Which strain along [0001] under uniaxial stress gives Mg2ZnO3 (P-3m1) a minimum direct gap of 3.14 eV? A result within 0.01 eV counts as a hit. Runs are made with PBE in the unnamed plane-wave code. Only a fixed set of settings is available. These are -3.6, -2.4, -1.2 and 0 %.

The first setting tried is -1.2 %. It yields 3.07 eV.

The value is too low. To find the direction, we try -2.4 %. This gives 3.14 eV. The value lies within the tolerance. We stop after two runs.